# Selection of a crystal by density of states near the Fermi level among crystals that contain boron

Target: a density of states near the Fermi level of 0.240 states/eV per atom, within 0.020 states/eV per atom. Candidates: 9 crystals that contain boron. Method: PBE in VASP 6.6.1, one candidate per run.

Values of mean nearest-neighbour distance for each candidate, from earlier calculations, are listed below.

<table>
<tr><th>candidate</th><th>structure</th><th>mean nearest-neighbour distance (Å)</th></tr>
<tr><td>NiB</td><td>Cmcm</td><td>1.95</td></tr>
<tr><td>MnFe3B4</td><td>Pm</td><td>1.97</td></tr>
<tr><td>Fe3NiB4</td><td>Pm</td><td>1.96</td></tr>
<tr><td>GaBPN</td><td>Pm</td><td>1.78</td></tr>
<tr><td>Fe3NiB4</td><td>Cm</td><td>1.96</td></tr>
<tr><td>VAlB4</td><td>Pmmm</td><td>1.93</td></tr>
<tr><td>B2SbN</td><td>P3m1</td><td>1.79</td></tr>
<tr><td>CrFeB8</td><td>C2/m</td><td>1.78</td></tr>
<tr><td>CrB2</td><td>P6/mmm</td><td>1.90</td></tr>
</table>

The selection uses a trend from earlier results for crystals that contain boron: where the mean nearest-neighbour distance is larger, the density of states near the Fermi level is mostly higher. The search starts with Fe3NiB4 (Pm), which gives 0.578 states/eV per atom. Since the value is above the target, CrB2 is chosen next for its smaller mean nearest-neighbour distance of 1.90 Å. It yields 0.727 states/eV per atom. For CrB2, the value shifted in the wrong direction. The mean nearest-neighbour distance therefore does not determine the result alone, and further candidates are needed. Since the value is above the target, CrFeB8 is chosen next for its smaller mean nearest-neighbour distance of 1.78 Å. It yields 0.117 states/eV per atom. From a straight line through the two most recent results, the target lies at a mean nearest-neighbour distance of about 1.80 Å. The next run is therefore B2SbN (mean nearest-neighbour distance 1.79 Å), giving 0.249 states/eV per atom. With this result the target of 0.240 states/eV per atom is met. This is the crystal sought.